Which biaxial strain in the (11-20) plane gives MgCdHgSe3 (P3m1) a volume per atom of 27.27 Å³? We accept results within 0.04 Å³. The calculations use GPAW 26.7.0 with PBEsol. Only a fixed set of settings can be used. These are -1.6, -0.8, 0, +0.8 and +1.6 %.

We begin with 0 % and obtain 27.71 Å³. The last run gives a value that is too high. The next setting follows from the fact that stretching a crystal usually gives it more volume. It is −0.8 %, and it gives 27.50 Å³. A linear estimate puts the target at about −1.68 %. We choose the nearest setting, −1.6 %. The run gives 27.28 Å³. It is within the tolerance. So three runs were enough to reach the target.